The question here is at which pressure the lattice parameter a of CaZn2Sb2 (P-3m1) reaches 4.4072 Å, within 0.0020 Å. Calculations with r2SCAN in VASP 6.6.1 are used to answer it. Within this work, runs are possible at 0, 0.5, 1, 1.5 and 2 GPa and at no other settings.

The first run, at 0 GPa, gives 4.4442 Å. It is known that pressure usually shortens the lattice parameters. With the present value too high, the next run therefore uses 1 GPa, which yields 4.4196 Å. From a straight line through the last two points, about 1.50 GPa should reach the target. Running at the nearest setting, 1.5 GPa, gives 4.4070 Å. This is within the tolerance, so the search ends here.